BaCaHf2O6 (P4/mmm): pressure required for a given minimum direct gap

Calculations with PBE in SIESTA were used to find at which pressure the minimum direct gap of BaCaHf2O6 (P4/mmm) came to 3.715 eV, within 0.005 eV. Only the settings 0, 3, 6 and 9 GPa were open to calculation.

The search began at 0 GPa, where the calculation gave 3.620 eV. At the outermost setting, the first run had returned a value below the target. The search continued on the one remaining side with 6 GPa, which gave 3.687 eV.

From the last two runs, a linear estimate placed the target at roughly 8.5 GPa. The nearest setting available was 9 GPa, which gave 3.716 eV. At 9 GPa the value of 3.716 eV met the target, and the search ended after three runs.